For SiC (zinc blende), the share of Si replaced by Mo is sought at which the density equals 6.1 g/cm³ within a tolerance of 0.2 g/cm³. The density is calculated with PBE using SIESTA 5.4.2. Calculations are available only at 0, 25, 50, 75 and 100 %.

A first calculation at 100 % yields 6.9 g/cm³. A value that is too high at the very edge of the range leaves only one direction open. Accordingly, 75 % is tried next, with a result of 6.1 g/cm³. This satisfies the tolerance. The search therefore ends, having required two runs in total.